Target: surface energy = -0.468 J/m² ± 0.100 J/m². Candidates: 11 films that contain carbon. Method: r2SCAN+D3(BJ) in the unnamed code, one candidate per run.

For each candidate, the mean nearest-neighbour distance is available from earlier calculations. The values are these:

| candidate | crystal structure | film | mean nearest-neighbour distance (Å) |
|---|---|---|---|
| CdCN2(11-20) | R-3m | 5.3 Å | 1.47 |
| TaNbC2(110) | P4/mmm | 8.9 Å | 2.13 |
| TaC(110) | rock salt | 7.8 Å | 2.14 |
| HfTaNbC3(010) | Imm2 | 6.7 Å | 2.18 |
| Ag2CO3(001) | P2_1/m | 14.8 Å | 1.58 |
| RbSrCO3F(11-20) | P-6m2 | 13.2 Å | 1.84 |
| Mg3RuC4(100) | Immm | 5.1 Å | 1.78 |
| ZnCN2(110) | I-42d | 12.4 Å | 1.40 |
| SiC(100) | C2/m | 10.0 Å | 1.72 |
| TiV2C2(11-20) | R-3m | 10.3 Å | 1.98 |
| CO2(001) | P4_12_12 | 12.7 Å | 1.34 |

Among films that contain carbon, a larger mean nearest-neighbour distance has in earlier results mostly gone with a higher surface energy. The choice of candidates follows this rule.

The first run, on CdCN2(11-20), yields 0.722 J/m².

The value is above the target, which calls for a smaller mean nearest-neighbour distance. CO2(001), at 1.34 Å, gives -0.404 J/m².

This is the crystal sought. The search is complete after two runs.